Which of 11 crystals that contain titanium has a transverse speed of sound of 2.5 km/s, within 0.1 km/s? The transverse speed of sound is calculated with PBEsol in VASP for one candidate at a time.

Below, each candidate is listed with its mean atomic mass, which is already known.

| candidate | mean atomic mass (u) |
|---|---|
| TiSiO4 (I-4) | 23.32 |
| Ti3Ru2 (I4/mmm) | 69.15 |
| TiS (NiAs type) | 39.96 |
| Ti3GaN2 (P6_3/mmc) | 40.22 |
| TiV2W (Heusler) | 83.40 |
| TiO (NiAs type) | 31.93 |
| TiCu4Ag (F-43m) | 68.32 |
| ZrTiCo2Bi2 (P-4m2) | 112.49 |
| Ti2In (P6_3/mmc) | 70.18 |
| TiRu2Si (P4/mmm) | 69.52 |
| TiAl (P2/m) | 37.42 |

The choice of candidates rests on earlier results for crystals that contain titanium: in these, a higher mean atomic mass usually comes with a lower transverse speed of sound.

First, Ti3GaN2 is calculated. Its transverse speed of sound comes out as 4.8 km/s. Since the value is too high, ZrTiCo2Bi2 is chosen next for its higher mean atomic mass of 112.49 u. It yields 2.5 km/s. The result agrees with 2.5 km/s within the tolerance, which identifies this crystal as the one sought.